Ba2HfTiO6 (P4/mmm): band gap against strain along [110] under uniaxial stress

Runs with PBE0 in VASP are used to find the strain along [110] under uniaxial stress at which Ba2HfTiO6 (P4/mmm) reaches a band gap of 4.39 eV. A deviation of up to 0.01 eV is accepted. All structures come from an earlier relaxation with PBEsol. The runs are limited to 0, +0.8, +1.6 and +2.4 %.

The first run, at 0 %, gives 4.53 eV. The first run at an extreme setting gave a value that was too high. This leaves settings on one side only. We therefore try +0.8 %. The result is 4.49 eV.

Drawing a straight line through the last two results gives about +2.80 %. The nearest setting we can use is +2.4 %. There the value is 4.39 eV. The tolerance is met, so the search ends. It took three runs in total.